The task is to pick out, among 10 films with (101) faces, one with a work function of 5.4 eV, within 0.1 eV. Each candidate is calculated in turn with PBE in CP2K.

Earlier calculations already provide the mean nearest-neighbour distance of each candidate, listed in the table below.

| candidate | crystal structure | film | mean nearest-neighbour distance (Å) |
|---|---|---|---|
| W3Si4As2(101) | – | 9 Å, As at the surface | 2.5823 |
| Ni2CuRu(101) | – | 8 Å, Ru at the surface | 2.4405 |
| NiCu(101) | – | 8 Å, Cu at the surface | 2.4405 |
| AlNi2Cu(101) | – | 8 Å, Al at the surface | 2.4405 |
| CoRhMo2(101) | – | 8 Å, Rh at the surface | 2.5742 |
| Hf3AlGe2(101) | – | 8 Å, Al at the surface | 2.7089 |
| Al2Cu(101) | – | 8 Å, Cu at the surface | 2.4998 |
| BaRu2As2(101) | I4/mmm | 7.9 Å | 2.6332 |
| WGe2(101) | I4/mmm | 9.3 Å | 2.6644 |
| LiHf3Ge2(101) | – | 8 Å, Li at the surface | 2.7142 |

Among films with (101) faces, the mean nearest-neighbour distance and the work function tend to move in opposite directions in earlier results, so a larger mean nearest-neighbour distance points to a smaller work function. This helps decide where to look. The search starts with W3Si4As2(101), which gives 4.5 eV. That is too low, so the next candidate should have a smaller mean nearest-neighbour distance: Ni2CuRu(101), with 2.4405 Å. It gives 5.4 eV. This is within the tolerance of the target value, so this crystal is the answer.